In-plane stress of ZrTi3O8 (C222) as a function of biaxial strain in the (100) plane

This section determines, by PET-OMat-S calculations in UPET, the biaxial strain in the (100) plane for which the in-plane stress of ZrTi3O8 (C222) is -2.07 GPa, within 0.50 GPa. Calculations can be carried out only at the following settings: -2.4, -1.2, +1.2 and +2.4 %.

A first calculation at +1.2 % gives a value of 2.29 GPa. At this stage the result was too high. It is known that more stretching needs more tensile stress. Accordingly, the search moved to -1.2 %, where the calculated value was -2.40 GPa. As this is within the tolerance of the target value, no further runs were made. The search required two runs. Interpolation between the runs places exactly -2.07 GPa at about -1.03 %.